Density of GaN (wurtzite) tuned by pressure

Goal: a density of 6.368 g/cm³ (within 0.020 g/cm³) for GaN (wurtzite), to be reached by adjusting the pressure. All runs used MACE-MPA-0 in MACE 0.3.16. We could run the calculations at 0, 3, 6, 9 and 12 GPa, and at no other settings.

Run 1 was made at 0 GPa and gave 5.954 g/cm³. Since the value was too low and pressure raises the density, the setting was moved to 6 GPa. That run gave 6.173 g/cm³. A linear estimate placed the target at about 11.3 GPa. The run was made at 12 GPa instead, as the nearest possible setting, and gave 6.366 g/cm³. This result was close enough to the target of 6.368 g/cm³, within the tolerance, and the search was finished.